## Searching crystals that contain aluminium for a given longitudinal speed of sound

Which of 13 crystals that contain aluminium has a longitudinal speed of sound of 5.996 km/s, within 0.100 km/s? To answer this, the candidates are calculated one at a time with MACE-MPA-0 in MACE 0.3.16. The following table gives the mean atomic mass of every candidate. This property is known in advance.

```
candidate           mean atomic mass (u)
BeAlGaO4 (P2_1/m)                   24.2
Al2Ag2SO3 (C2)                      43.7
AlNi3Bi (P-6m2)                     82.4
AlCuAg2 (P3m1)                      76.6
MnAl2Mo3 (P4mm)                     66.1
Al6InSb5P2 (R3m)                    67.7
Sc2AlGa3P5N (P31m)                  41.2
Ti2Al3Co (P4mm)                     39.3
AlAg (P4/mmm)                       67.4
AlInP2 (P-4m2)                      50.9
Al2NiCu (P4/mmm)                    44.1
Sc3AlO6 (Cm)                        25.8
AlInO3 (R3c)                        38.0
```

The choice is guided by earlier results. For crystals that contain aluminium, those with a higher mean atomic mass mostly show a lower longitudinal speed of sound. The first candidate is AlNi3Bi. Its longitudinal speed of sound comes out as 4.410 km/s. The value is too low. So the search moves to a lower mean atomic mass. The next candidate is AlAg (67.4 u), which gives 3.774 km/s. This is further from the target than before, although the rule of thumb said otherwise. The case of AlAg shows that the mean atomic mass is not all that counts. The search goes on. Since the target is undershot, the next candidate is AlInO3, whose mean atomic mass is lower at 38.0 u, and it returns 6.955 km/s. On a straight line through the last two points, the target lies at a mean atomic mass of about 46.9 u. Al2NiCu, with 44.1 u, is nearest among those left. Its result is 6.061 km/s. This is the crystal that was looked for. The search ends here.